Search for the pressure that brings the lattice parameter a of VFeSb (half-Heusler) to 5.715 Å, within 0.004 Å, using r2SCAN calculations in VASP 6.6.1. We are restricted to 0, 2, 4, 6 and 8 GPa. Any other setting cannot be run.

Starting at 0 GPa gives 5.754 Å. As the value is too high and pressure usually shortens the lattice parameters, the search moves to 4 GPa. This gives 5.712 Å. This is close enough to 5.715 Å, so the search ends here, after two runs.